For BaSrRu2O6 (P4/mmm), I searched for the biaxial strain in the (001) plane that gives a mean nearest-neighbour distance of 2.1135 Å, within 0.0020 Å. The runs used PBE in VASP 6.6.1. At the moment the only settings I can compute are -4.5, -3, -1.5 and 0 %.

The first run, at 0 %, gives 2.1599 Å. The current value is too high. The relevant fact here is that stretching a crystal usually moves its atoms apart. Following it, the next setting is −1.5 %. That run gives 2.1462 Å. From the last two runs, a linear estimate gives about −5.1 %. The closest available choice is −4.5 %. The result there is 2.1144 Å. That is close enough to the target of 2.1135 Å, and I stopped there.